Which of 13 crystals of space group I4/mmm has an electron–phonon coupling constant of 0.26, within 0.01? To find out, we calculate the electron–phonon coupling constant for one candidate after another with r2SCAN in the unnamed code.

Earlier calculations already give the Fermi velocity of each candidate, as listed in the table below.

```
candidate  mean Fermi velocity (×10⁵ m/s)
Cu3Au                              10.810
TiMo2                               4.854
Pt2Rh                               3.713
ScCu2                               5.331
Cu3Ag                              11.517
ScAu2                               6.038
Ag3Au                              13.293
NiCu3                               5.734
TiGa3                               6.022
ScAg2                               5.517
TiTaAl2                             4.795
Cu3Si                               9.473
VSi2                                5.409
```

For crystals of space group I4/mmm, earlier results suggest that the Fermi velocity and the electron–phonon coupling constant mostly move in opposite directions, so those with a higher Fermi velocity tend to have a smaller electron–phonon coupling constant. This guides the choice.

1. Starting with Cu3Au, the electron–phonon coupling constant is 0.16.
2. Below target. The next choice is Cu3Si, with a lower Fermi velocity of 9.473 ×10⁵ m/s. Its result is 0.26.

This is the crystal we were looking for, so the search ends here, after two runs.